The question here is at which strain along [0001] under uniaxial stress the mean nearest-neighbour distance of CoRh (R-3m) reaches 2.6071 Å, within 0.0020 Å. We answer it with MACE-MPA-0 calculations in MACE 0.3.16. The list of possible settings is short: -0.8, 0, +0.8 and +1.6 %. Nothing outside that list can be run.

First we try 0 %. The result is 2.6181 Å. The result is too high. It helps to recall that stretching a crystal usually moves its atoms apart. Following that, we try -0.8 %, which gives 2.6058 Å. That is within the tolerance, and the search stops after two runs. Between the runs, we can interpolate: exactly 2.6071 Å would come at about -0.715 %.